I looked for the share of Y replaced by Al that brings the formation energy of Y3Sc4N7 (C2/m) to -1.625 eV/atom, within 0.010 eV/atom, using PBE in GPAW 26.7.0 and trying one setting after another. Runs are possible only at 0, 33.3, 66.7 and 100 %, so that is the set of settings to choose from.

To begin with I tried 0 %, which gave -1.777 eV/atom. With the first run at the very end of the range and its value too low, there was just one direction left to go. 66.7 % came next and gave -1.529 eV/atom. The last two runs, joined by a straight line, point to about 41 %. I ran the nearest setting available, 33.3 %, which came out at -1.630 eV/atom. Since this lies within the tolerance, the search was complete after three runs.